Among 15 crystals of 5 elements, I searched for one with a band gap within 0.100 eV of 0.456 eV, calculating the candidates one at a time with PBE in the unnamed code.

I start from the formation energies obtained in earlier calculations, which the table below gives for each candidate.

| candidate | formation energy (eV/atom) |
|---|---|
| BaSrTiRuO6 (F-43m) | -2.46 |
| TiSi2GeSn2C2 (P3m1) | 0.56 |
| BaSr2Zr2SnO9 (Cmmm) | -2.90 |
| GaAuGeTe3Se (P1) | -0.20 |
| Zr2HfTiSi3Ge (Pm) | -0.81 |
| Mg4Ti2SiGeO12 (R3) | -2.64 |
| AlGa3SbAs2P (Cm) | -0.31 |
| BaSr5GaBiO2 (P4/mmm) | -1.39 |
| Al12Ni2Rh6IrRu3 (Fmm2) | -0.91 |
| Al2In2BiSbP2 (Pm) | -0.09 |
| Ba2Cd2BiAsF2 (P2_1/m) | -1.80 |
| BaSrZrPbO6 (Pmm2) | -2.44 |
| Al3In3Sb2AsP3 (Aem2) | -0.29 |
| AlGa3SbAsP2 (Pm) | -0.32 |
| BaSr2MgSi2O8 (P-3m1) | -2.98 |

I relied on a trend seen in earlier results for crystals of 5 elements: where the formation energy is higher, the band gap mostly falls.

For the first candidate, Mg4Ti2SiGeO12, the band gap is 3.276 eV.

Too high, so I looked for a higher formation energy and took AlGa3SbAsP2 (-0.32 eV/atom). The result is 0.199 eV.

The result lies below the target, so the next candidate was Zr2HfTiSi3Ge, with a lower formation energy of -0.81 eV/atom. Its result is 0.000 eV.

Here the result for Zr2HfTiSi3Ge went against the rule of thumb, away from the target. Since the formation energy does not settle it, the search continues. Since the result is too low, the next candidate has a lower formation energy. I chose BaSr5GaBiO2 (-1.39 eV/atom), which gives 0.000 eV.

Too low, so I looked for a lower formation energy and took BaSrZrPbO6 (-2.44 eV/atom). The result is 1.421 eV.

A straight line through the last two results puts the target at a formation energy of about -1.73 eV/atom. Of the remaining candidates, Ba2Cd2BiAsF2 comes closest (-1.80 eV/atom), and it gives 0.400 eV.

So this is the crystal that the search was meant to find, reached after six runs.